# Searching crystals that contain aluminium for a given band gap

Using HSE06+D3(BJ) in the unnamed plane-wave code, we calculate the band gap of 11 crystals that contain aluminium one after the other until one reaches 1.1 eV within 0.2 eV. A relaxation with PBE precedes these calculations and fixes the crystal structures.

Before any calculation, we have the mean atomic mass of every candidate, as follows.

| candidate | structure | mean atomic mass (u) |
|---|---|---|
| Al2GaP3 | Cmc2_1 | 36.1 |
| YSc4AlN6 | C2/m | 31.6 |
| AlP | wurtzite | 29.0 |
| InAlSb2 | R3m | 96.3 |
| Sc4AlInN6 | C2/m | 33.8 |
| AlInAsP | Pmm2 | 61.9 |
| Al4SbAs2N | R3m | 49.2 |
| Al2GaInAsP3 | Cm | 50.8 |
| LiAlO2 | R-3m | 16.5 |
| Al2O3 | C2/m | 20.4 |
| Y2Sc3AlN6 | C2/m | 35.3 |

The choice of the next candidate follows a trend seen in earlier results for crystals that contain aluminium: a higher mean atomic mass mostly comes with a smaller band gap.

1. The first candidate is Sc4AlInN6, and its band gap comes out as 2.0 eV.
2. The value lies above the target. We therefore choose Y2Sc3AlN6, with a higher mean atomic mass of 35.3 u, and obtain 1.2 eV.

The result meets the target of 1.1 eV, so this crystal is the one sought.